Which strain along [0001] under uniaxial stress gives Li (hcp) a c-axis phonon-limited resistivity at 300 K of 9.27 μΩ cm, within 0.02 μΩ cm? Each run is an r2SCAN calculation in the unnamed code. Runs are limited to -3, -1.5, 0, +1.5 and +3 %.

At 0 % the calculation gives 9.22 μΩ cm. Below target. To find the direction, a second run at -1.5 %: 9.04 μΩ cm.

That went the wrong way. Trying +1.5 % instead gives 9.27 μΩ cm. That lies close enough to the target of 9.27 μΩ cm, and the search stops here after three runs.